## Tuning the density of SrLi2Ta2S7 (I4/mmm) by pressure

Target: a density of 5.07 g/cm³ for SrLi2Ta2S7 (I4/mmm), within 0.03 g/cm³. Parameter: pressure. Method: PET-OMAD-S in UPET. Calculations are available only at the following settings: 0, 2, 4 and 8 GPa.

A first calculation at 0 GPa yields 4.82 g/cm³. Given that the present value is too low and that pressure raises the density, the appropriate next setting is 4 GPa. It gives 5.22 g/cm³. A linear estimate from the last two points puts the target near 2.5 GPa. The run at 2 GPa, the closest available setting, gives 5.05 g/cm³. The result is within the tolerance, so no further runs are needed. Total: three runs.